# Finding the biaxial strain in the (111) plane that gives Si (diamond) a chosen maximum zone-centre phonon frequency without LO shift

For Si (diamond), I searched for the biaxial strain in the (111) plane that gives a maximum zone-centre phonon frequency without LO shift of 512.39 cm⁻¹ within 0.40 cm⁻¹, using calculations with PET-MAD-S 1.6 in UPET 0.3.1. Only 0, +1.5, +3 and +4.5 % could be used as settings in my runs.

I began with a run at +3 %, which gave 505.08 cm⁻¹.
The value was below the target, but with only one run I did not know in which direction to change the setting. I therefore tried 0 % next and got 512.28 cm⁻¹.
The result is within the tolerance, which ended the search after two runs.